# Biaxial strain in the (001) plane and the mean nearest-neighbour distance of GaB2PN2 (I-4m2)

We look for the biaxial strain in the (001) plane that brings the mean nearest-neighbour distance of GaB2PN2 (I-4m2) to 1.773 Å (tolerance 0.002 Å), calculating with LDA in VASP 6.6.1. The calculations can be run at 0, +1.2, +2.4 and +3.6 % and at no other settings.

At +3.6 %, the calculation gives 1.796 Å. The value so far is too high. Since stretching a crystal usually moves its atoms apart, the next setting is +1.2 %, which gives 1.772 Å. This matches the target of 1.773 Å within tolerance. The search stops after two runs.